Dependence of the density of Zr5HfN6 (P-6m2) on biaxial strain in the (10-10) plane

The aim is to find the biaxial strain in the (10-10) plane at which the density of Zr5HfN6 (P-6m2) reaches 7.879 g/cm³, within 0.020 g/cm³. This is determined by calculations with r2SCAN in VASP. The setting can take only the values 0, +1.2, +2.4 and +3.6 %, and no others are available for calculation.

The search begins at 0 %, where the result is 8.303 g/cm³.

At this stage the result was too high. It is known that stretching a crystal usually lowers its density. Accordingly, the search moved to +2.4 %, where the calculated value was 8.017 g/cm³.

Drawing a straight line through the two latest results gives about +3.6 % for the target. The run is made at +3.6 %, the nearest available setting, and yields 7.879 g/cm³.

As this is within the tolerance of the target value, no further runs were made. The search required three runs.

The table below lists each run in the sequence in which it was performed.

\begin{tabular}{lr}
\hline
strain (\%) & density (g/cm³) \\
\hline
0 & 8.303 \\
2.4 & 8.017 \\
3.6 & 7.879 \\
\hline
\end{tabular}